Calculations with VASP 6.6.1 at the PBE level are used to find the biaxial strain in the (100) plane at which Pt4Si3Ge (Pm) has a volume per atom of 15.93 Å³ ± 0.03 Å³. The data set contains runs at -2.4, -1.2, 0, +1.2 and +2.4 % and at no other settings.

A first calculation at 0 % gives 15.75 Å³. Value so far: too low. Physically, stretching a crystal usually gives it more volume. The search therefore moves to +2.4 %, with the result 16.15 Å³.

From the last two points, a straight line predicts the target at about +1.1 %. Running at +1.2 %, the nearest available value, gives 15.95 Å³. The result matches 15.93 Å³ within the tolerance. The search ends after three runs.